Selection of a crystal with a given substitution energy from indium-doped crystals

This page records a search among 12 indium-doped crystals for a substitution energy of 2.01 eV, within 0.10 eV. Each candidate is calculated in turn with r2SCAN in VASP 6.6.1. The change in volume per atom of each candidate, known from earlier calculations, is listed in the table below.

| candidate | crystal structure | defect | change in volume (%) |
|---|---|---|---|
| Sc4Ge3 | I-43d | In-doped, cell of 28 atoms | 1.596 |
| Zn2SeS | P-4m2 | In-doped, cell of 32 atoms | 2.852 |
| TiNb2MoSi8 | C222 | In-doped, cell of 24 atoms | 2.810 |
| TiSiC2 | P3m1 | In-doped, cell of 36 atoms | 1.317 |
| CaHg | CsCl type | In-doped, cell of 32 atoms | 0.512 |
| ZnSnSb2 | I-42d | In-doped, cell of 32 atoms | -0.334 |
| Al6GaSbP6 | R3m | In-doped, cell of 42 atoms | 0.825 |
| Si7SnC8 | F-43m | In-doped, cell of 32 atoms | 2.747 |
| MgTiO3 | R3c | In-doped, cell of 40 atoms | 1.991 |
| V2AlC | P6_3/mmc | In-doped, cell of 32 atoms | 1.572 |
| Li2Mg2BiAs | P-4m2 | In-doped, cell of 24 atoms | 2.100 |
| HfNiSn | half-Heusler | In-doped, cell of 24 atoms | 0.333 |

The candidates were chosen with the help of a trend seen in earlier results for indium-doped crystals: where the change in volume per atom is larger, the substitution energy is mostly higher as well.

A first calculation for In-doped ZnSnSb2 yields -0.15 eV. Since the value is too low, a larger change in volume per atom is looked for. In-doped Al6GaSbP6 (0.825 %) is chosen and gives 0.81 eV. The linear estimate from the last two results is a change in volume per atom of about 2.274 %. The remaining candidate nearest to that is In-doped Li2Mg2BiAs, at 2.100 %, and it gave 1.55 eV. With the result below the target, In-doped Si7SnC8 is calculated next, as its change in volume per atom of 2.747 % is larger. This yields 3.59 eV. Search outcome: no match. According to the guiding rule and the values computed so far, the wanted crystal should have a change in volume per atom in the range 2.100 % to 2.747 %. No candidate left untested falls within this range. The closest value, 1.55 eV, was given by In-doped Li2Mg2BiAs.